HfSiC2 (P3m1): finding the biaxial strain in the (0001) plane that gives a chosen elastic constant C33

For HfSiC2 (P3m1), the elastic constant C33 depends on the biaxial strain in the (0001) plane. Runs with PBEsol in Quantum ESPRESSO are used to find where it equals 233.55 GPa, within 4.00 GPa. Runs are possible at -1.6, -0.8, 0, +0.8 and +1.6 % and at no other setting.

The first run, at -1.6 %, gives 274.07 GPa. The opening run sat at one end of the range of settings. Its value is too high. This leaves only the settings on one side. The search continues with -0.8 %, which yields 254.68 GPa.

The last two runs define a straight line. It meets the target at roughly +0.07 %, so the next run is at 0 %. The value is 235.80 GPa. This lies within the tolerance. The search ends here.